Finding a crystal with a wanted band gap among crystals of four elements

Using HSE06 in VASP, I calculated the band gap for one candidate at a time, to find which of 11 crystals of four elements reaches 0.17 eV within 0.03 eV. The structures were not relaxed in these calculations but had been relaxed with r2SCAN+D3(BJ) before.

Below is the mean atomic mass of every candidate, which did not need to be calculated:

```
candidate           mean atomic mass (u)
TiSn3SeS7 (Cm)                        59
GeSnSeS3 (P3m1)                       61
GaTlTeSe (R3m)                       120
Ga4TeSeS2 (P3m1)                      69
ZrSn3Se3S5 (P1)                       70
Al4TeSeS2 (P3m1)                      47
Sc2BiSbTe6 (Pm)                      119
Sb4Te3Se2S (Cm)                      106
Ti2TeSe2S (Pm)                        69
HfPt3Te4Se4 (P3m1)                   133
In4TeSeS2 (P3m1)                      91
```

The search was guided by a trend seen in earlier results for crystals of four elements, namely that a higher mean atomic mass mostly comes with a smaller band gap.

I began with TiSn3SeS7, whose band gap came out as 1.21 eV. This value is too high. A higher mean atomic mass was called for, so I chose HfPt3Te4Se4, at 133 u, which gave 0.17 eV. That result identifies the crystal I was looking for, and no further candidates were examined.